We seek the share of Sr replaced by Ba at which Sr2BrN (R-3m) has a density of 5.07 g/cm³, to within 0.04 g/cm³. The density is calculated with LDA using SIESTA 5.4.2. Consider only 0, 25, 50, 75 and 100 %, since runs at any other setting are not possible here.

A first calculation at 50 % gives 5.20 g/cm³. The result exceeds the target. With only one run the direction is unknown, so we calculate at 100 % as well and obtain 5.57 g/cm³.

From the last two runs, a linear estimate gives 32 %. The run at the nearest setting, 25 %, yields 5.06 g/cm³. This lies within the tolerance, and the search ends.